# InSe (R3m): finding the strain along [0001] under uniaxial stress that gives the wanted density

Our target is a density of 5.457 g/cm³ for InSe (R3m), within 0.006 g/cm³. We vary the strain along [0001] under uniaxial stress and calculate each setting with PBE+D3(BJ) in the unnamed code. We restrict the search to 0, +1, +2 and +3 %, since the setup allows runs at these settings only.

The first run, at 0 %, gives 5.492 g/cm³. The result so far is too high. Since stretching a crystal usually lowers its density, the search moves to +1 %, which gives 5.454 g/cm³. This lies within the tolerance, and the search closes after two runs. We interpolate between the runs and find that 5.457 g/cm³ exactly corresponds to about +0.92 %.